We want the biaxial strain in the (100) plane at which ZrTiSe2S2 (Pm) has a volume per atom of 21.8 Å³. A deviation of up to 0.1 Å³ is acceptable. The calculations use PBE+D3(BJ) in GPAW. The calculations are limited to the settings -1.2, 0, +1.2 and +2.4 %.

A first calculation at 0 % yields 21.1 Å³. We have a value that is too low. It is known that stretching a crystal usually gives it more volume. That points the search toward +1.2 %. With +1.2 % we obtain 21.5 Å³.

We draw a straight line through the last two results. It meets the target near +2.1 %. We run at +2.4 %, the closest setting, and get 21.9 Å³. That is close enough to 21.8 Å³. No further run is needed.